**Selecting a crystal from crystals of four elements by its transverse speed of sound**

The task is to find, among 11 crystals of four elements, one with a transverse speed of sound of 1.78 km/s to within 0.10 km/s. I run SevenNet-l3i5 in SevenNet 0.13.0 for one candidate after another. From earlier calculations I already have the mean nearest-neighbour distance for every candidate:

```
candidate            mean nearest-neighbour distance (Å)
ScAl2GaO6 (Cm)                                    1.8922
YScGaN3 (P3m1)                                    2.2622
Mg2Zn2AgAu (P-6m2)                                2.7369
La2ScGaO6 (C2/m)                                  2.0919
Mg4ZnCd2O7 (Cm)                                   2.1157
Cd5Te2SeS2 (R3m)                                  2.6716
TiTaVC3 (Imm2)                                    2.1330
AlCoAgPt (P4mm)                                   2.5685
KLiTa2O6 (R3)                                     2.0276
Ge3Bi2Te3Se3 (C2/m)                               2.8954
HfTi4NbN6 (P3m1)                                  2.1524
```

The choice follows what earlier results show for crystals of four elements, namely that the transverse speed of sound tends to fall as the mean nearest-neighbour distance rises. First I calculate La2ScGaO6 and get 3.23 km/s. Too high, so I move to a larger mean nearest-neighbour distance and pick AlCoAgPt (2.5685 Å). The result is 1.83 km/s. That matches the target of 1.78 km/s within the tolerance, and I stop after two runs.